The aim of this search is to find the strain along [0001] under uniaxial stress at which the volume per atom of Al2AsP (P3m1) reaches 21.86 Å³, within 0.01 Å³. Each setting is checked by a calculation with SevenNet-l3i5 in SevenNet 0.13.0. Calculations are limited to a fixed set of settings, namely -2.4, -1.6, -0.8 and 0 %.

The first run, at 0 %, gives 22.04 Å³. The latest result is too high. The next setting is taken from the side indicated by the fact that stretching a crystal usually gives it more volume, so the search proceeds to -0.8 %, where the value is 21.95 Å³.

A linear estimate based on the last two runs gives about -1.60 %, and the run at the nearest available setting, -1.6 %, results in 21.86 Å³. This meets the target within the allowed tolerance, and the search ends with three runs in total.